In this example we have 11 lead-doped crystals and want to find one whose change in volume per atom is 1.93 %, within 0.10 %. The change in volume per atom is calculated for one candidate at a time, using MACE-MPA-0 in MACE 0.3.16.

Before we start, it helps to look at what earlier calculations tell us. The following table gives the distance to the site's neighbours for each candidate.

<table>
<tr><th>candidate</th><th>crystal structure</th><th>defect</th><th>mean distance to neighbours (Å)</th></tr>
<tr><td>Na2TaNbO6</td><td>R3</td><td>Pb-doped, cell of 30 atoms</td><td>2.6283</td></tr>
<tr><td>GaAs</td><td>zinc blende</td><td>Pb-doped, cell of 32 atoms</td><td>2.7247</td></tr>
<tr><td>AlGaInN3</td><td>P3m1</td><td>Pb-doped, cell of 36 atoms</td><td>2.2851</td></tr>
<tr><td>TiN</td><td>rock salt</td><td>Pb-doped, cell of 32 atoms</td><td>2.2520</td></tr>
<tr><td>ScGaIn2O6</td><td>R3</td><td>Pb-doped, cell of 40 atoms</td><td>2.2339</td></tr>
<tr><td>InAgS2</td><td>I-42d</td><td>Pb-doped, cell of 32 atoms</td><td>2.8548</td></tr>
<tr><td>CaAl2Si2</td><td>P-3m1</td><td>Pb-doped, cell of 30 atoms</td><td>2.7164</td></tr>
<tr><td>AlGa3P2N2</td><td>P3m1</td><td>Pb-doped, cell of 32 atoms</td><td>2.3562</td></tr>
<tr><td>AlGa3Sb2As2</td><td>P-4m2</td><td>Pb-doped, cell of 32 atoms</td><td>2.8927</td></tr>
<tr><td>ScFeBi2O6</td><td>R3</td><td>Pb-doped, cell of 30 atoms</td><td>2.5647</td></tr>
<tr><td>Sc4InN5</td><td>I4/mmm</td><td>Pb-doped, cell of 50 atoms</td><td>2.3563</td></tr>
</table>

Earlier work on lead-doped crystals shows a trend that helps here, since a larger distance to the site's neighbours tends to come with a smaller change in volume per atom. Following this trend, we can pick the next candidate more sensibly.

Our first choice is Pb-doped GaAs. Its change in volume per atom turns out to be 2.33 %.

The result is too high. Following our rule, we turn to Pb-doped InAgS2, which has a larger distance to the site's neighbours of 2.8548 Å, and obtain 2.75 %.

The rule of thumb did not work for Pb-doped InAgS2, whose result lies further from the target. The distance to the site's neighbours is evidently not the whole story, and we keep searching. Since the result is too high, the next candidate should have a larger distance to the site's neighbours. Pb-doped AlGa3Sb2As2, at 2.8927 Å, gives 1.87 %.

With this result we have found the crystal we were after, and no further calculations are needed. In total, the search for 1.93 % took three runs.